### Selecting one of the crystals of four elements by its band gap

We search 13 crystals of four elements for a band gap of 1.7 eV, within 0.1 eV. Each candidate is calculated in turn with HSE03 in VASP. Relaxation of the structures was done earlier with r2SCAN, not with the method used here. The candidates and their known mean atomic mass are listed here.

| candidate | structure | mean atomic mass (u) |
|---|---|---|
| Zn4AlInO7 | P6_3/mmc | 39.64 |
| LaCrTeO6 | P-31c | 46.06 |
| Sr2MgSn2O7 | P-42_1m | 45.75 |
| BaCaTi2O6 | Amm2 | 36.91 |
| ZnCd3Se2S2 | Cm | 78.08 |
| Al3Ga2Sb4As | Imm2 | 78.24 |
| Ba2VInO6 | P4/mmm | 53.64 |
| HfSi2GeO8 | Immm | 36.27 |
| SnPb4Te3S2 | R-3m | 139.44 |
| Sc2PbB2Se7 | R32 | 72.63 |
| Zr2HfTiO8 | P1 | 44.73 |
| BaSc2ZrO6 | P4/mmm | 41.45 |
| Ba2SrTi3O9 | Cm | 43.32 |

For crystals of four elements, a higher mean atomic mass mostly goes with a smaller band gap. The choice of candidate follows this.

A first calculation on HfSi2GeO8 gives 4.2 eV.

To bring the value down, a crystal with a higher mean atomic mass is chosen. This is Al3Ga2Sb4As (78.24 u), which gives 1.1 eV.

From a straight line through the last two points, the target lies near a mean atomic mass of 70.12 u. We take Sc2PbB2Se7, at 72.63 u, and get 2.5 eV.

The result exceeds the target. We move to ZnCd3Se2S2, with a higher mean atomic mass of 78.08 u, and get 1.7 eV.

With 1.7 eV, ZnCd3Se2S2 meets the target of 1.7 eV. This took four runs.